For TaN (NiAs type), we look for the biaxial strain in the (11-20) plane that brings the Fermi velocity to 4.105 ×10⁵ m/s, allowing a deviation of 0.020 ×10⁵ m/s, and we do so by running RPBE calculations in SIESTA. Before these calculations were made, the crystal structures had been relaxed with a different method, r2SCAN. We should keep in mind that runs are possible only at -1.5, -1, -0.5 and 0 %.

Our first run is made at -1.5 % and returns 4.421 ×10⁵ m/s.

The first run was made at one end of the range of settings, and its value came out too high. Only settings on one side of it are left to try, so we turn next to -0.5 %, which gives 4.092 ×10⁵ m/s.

At -0.5 % we have 4.092 ×10⁵ m/s, close enough to 4.105 ×10⁵ m/s, and the search is complete after two runs.

To reach exactly 4.105 ×10⁵ m/s, interpolation between the runs indicates a setting of about -0.540 %.